Locating a crystal with a set density of states near the Fermi level among crystals that contain nickel

The density of states near the Fermi level of 12 crystals that contain nickel is calculated one candidate at a time, with PBEsol in Quantum ESPRESSO, until one reaches 0.564 states/eV per atom within 0.050 states/eV per atom. The structures used here were relaxed with PBE in advance. Each candidate is listed with its known mean atomic mass:

| candidate | structure | mean atomic mass (u) |
|---|---|---|
| Ni3Pd2 | I4/mmm | 77.8 |
| Ti2NiPt3Si2 | Pm | 99.5 |
| CoNiPd | P-6m2 | 74.7 |
| Co2NiIr | R-3m | 92.2 |
| Ni2PdPt | P4/mmm | 104.7 |
| ZrNiP2 | P4/nmm | 53.0 |
| NiSi | P6_3/mmc | 43.4 |
| Al3Ni2 | P-3m1 | 39.7 |
| BaNi2SiGe | I4mm | 71.1 |
| CoNi2Pt | R3m | 92.8 |
| NiMo2 | fluorite | 83.5 |
| Ti2Ni2Si3Ge | Pm | 46.3 |

For crystals that contain nickel, earlier results link a higher mean atomic mass to a higher density of states near the Fermi level in most cases. The choice follows this rule. Starting with CoNi2Pt gives a density of states near the Fermi level of 1.311 states/eV per atom. Too high. Next is a crystal with a lower mean atomic mass: ZrNiP2, at 53.0 u. It gives 0.427 states/eV per atom. The result lies below the target, so CoNiPd is tried next, as its mean atomic mass is higher (74.7 u). It gives 1.282 states/eV per atom. The value lies above the target, so BaNi2SiGe is chosen for its lower mean atomic mass, 71.1 u. It yields 0.585 states/eV per atom. This meets the target within the tolerance, so the search ends here with this crystal.